Question: at which biaxial strain in the (001) plane does the density of NbSiAs (P4/nmm) reach 7.07 g/cm³, within 0.02 g/cm³? Answered with PBEsol calculations in Quantum ESPRESSO. Calculations can be done at -3.6, -2.4, -1.2 and 0 % only.

First run at 0 %: 6.83 g/cm³.

The last result is too low, and stretching a crystal usually lowers its density. The next run therefore uses −1.2 % and gives 6.96 g/cm³.

Drawing a straight line through the last two results gives about −2.2 %. −2.4 % is the nearest setting and yields 7.08 g/cm³.

This is within the tolerance, so the search ends.

The full set of runs follows, in order of execution.

\begin{tabular}{lr}
\hline
strain (\%) & density (g/cm³) \\
\hline
0 & 6.83 \\
-1.2 & 6.96 \\
-2.4 & 7.08 \\
\hline
\end{tabular}